## Screening sheets that contain bismuth for a given ionisation energy

Which of these 10 sheets that contain bismuth has an ionisation energy of 5.636 eV, within 0.060 eV? We calculate the ionisation energy with PBE+D3(BJ) in GPAW, one candidate at a time. From earlier calculations we already know the mean nearest-neighbour distance of every candidate. These values are collected in the following table.

<table>
<tr><th>candidate</th><th>form</th><th>mean nearest-neighbour distance (Å)</th></tr>
<tr><td>Bi2Se3</td><td>parallel, Se over Se</td><td>2.8982</td></tr>
<tr><td>BiSb3Te4Se2</td><td>2 layers</td><td>2.9792</td></tr>
<tr><td>BiSb7Te12</td><td>single layer</td><td>3.0128</td></tr>
<tr><td>Bi2Se2S</td><td>parallel, Se over Bi</td><td>2.8728</td></tr>
<tr><td>Bi5SbTe8Se</td><td>single layer</td><td>3.0496</td></tr>
<tr><td>ScBiS3</td><td>single layer</td><td>2.5426</td></tr>
<tr><td>Bi2Te2S</td><td>turned 180°, Te over Te</td><td>3.0037</td></tr>
<tr><td>BiAsTe2Se</td><td>single layer</td><td>2.9059</td></tr>
<tr><td>Bi2Sb2Te3Se3</td><td>single layer</td><td>2.9295</td></tr>
<tr><td>LiBiCl4</td><td>single layer</td><td>2.6348</td></tr>
</table>

Earlier results for sheets that contain bismuth suggest a trend: a larger mean nearest-neighbour distance usually comes with a lower ionisation energy. The choice of candidates follows this trend.

1. We start with BiSb7Te12. Its ionisation energy is 4.943 eV.
2. Too low. We therefore choose Bi2Se2S, with a smaller mean nearest-neighbour distance of 2.8728 Å, and obtain 5.633 eV.

This result agrees with 5.636 eV within the tolerance, and the search ends with this crystal after two runs.